The aim was to find the biaxial strain in its plane at which the band gap of BiIO (single layer) reached 2.12 eV, within 0.01 eV. This was determined by calculations with HSE06@PBE in GPAW. The calculations used structures that had previously been relaxed with r2SCAN. The calculations were restricted to 0, +0.75, +1.5 and +2.25 %, and no other settings were available.

The search began at 0 %, where the result was 2.30 eV. Because the opening run sat at an extreme of the range and its result exceeded the target, the search continued from the one side left open. Setting +0.75 % was tried next and yielded 2.24 eV. A linear estimate put the target at approximately +2.25 %. The closest setting that could be used was +2.25 %, where the result was 2.12 eV. This value satisfied the tolerance set for the target, and the search finished after three runs in total.